Here we search for the pressure that gives Hf5CuSn3 (P6_3/mcm) a lattice parameter a of 8.4427 Å, with a tolerance of 0.0070 Å, by running PBEsol calculations in the unnamed code. Runs are available at 0, 2, 4 and 8 GPa and at no other settings.

Starting at 0 GPa, the calculation returns 8.4849 Å. A value that is too high can be corrected with some basic physics: pressure usually shortens the lattice parameters. So we move to 4 GPa. This gives 8.4064 Å. From a linear estimate through the last two runs we get about 2.2 GPa, so we run at the nearest available setting, 2 GPa. It gives 8.4445 Å. We are now close enough to the target of 8.4427 Å, and the search is complete after three runs.

For reference, here are all the runs from this section, in the order they were carried out.

\begin{tabular}{lr}
\hline
pressure (GPa) & a (Å) \\
\hline
0 & 8.4849 \\
4 & 8.4064 \\
2 & 8.4445 \\
\hline
\end{tabular}